I looked for the biaxial strain in the (0001) plane at which the effective electron mass of NaRhO2 (R-3m) reaches 0.73 mₑ, within 0.01 mₑ, by calculating it with WC in SIESTA. Only -4.5, -3, -1.5 and 0 % can be used as settings.

A first run at 0 % results in 0.86 mₑ. First run: an extreme setting, and the value is too high. There is nothing further out in that direction, so the search moves the other way. -1.5 % gives 0.81 mₑ. A linear estimate from the last two points gives about -3.9 %, so I chose the nearest available setting, -4.5 %. This yields 0.73 mₑ. This is within the tolerance of the target, so I stopped the search here.